The question is which pressure gives Al6CuIr (P-6m2) a mean nearest-neighbour distance of 2.463 Å, within 0.005 Å. Runs at several settings with PBE in Quantum ESPRESSO answer it. For reference, the available settings are 0, 2.5, 5 and 10 GPa, and no others.

The first run, at 0 GPa, gives 2.507 Å.

A value that is too high calls for a change of setting, and pressure usually brings the atoms closer together. The next choice is 2.5 GPa, with a result of 2.489 Å.

A linear estimate from the last two runs puts the target near 6.1 GPa. The closest setting that can be used is 5 GPa, and it gives 2.473 Å.

Since the change was in the right direction but too small, we continue to 10 GPa, which yields 2.446 Å.

Neither 5 GPa nor 10 GPa gives a result within the tolerance, although the target of 2.463 Å lies between them and they are neighbours. The closer of the two is 5 GPa, at 2.473 Å. Linear interpolation puts the target at about 6.9 GPa.